Setting the lattice parameter a of Sc2AlInO6 (R3) through the pressure

To find the pressure for which the lattice parameter a of Sc2AlInO6 (R3) is 5.2356 Å (within 0.0020 Å), I ran a series of r2SCAN calculations in the unnamed plane-wave code. Only 0, 2, 4 and 6 GPa can be used as settings.

At 2 GPa, the first calculation yields 5.2216 Å. At this point the result was too low. It is known that pressure usually shortens the lattice parameters, so the next run used 0 GPa and gave 5.2359 Å. The value is within the tolerance, so the search was complete after two runs.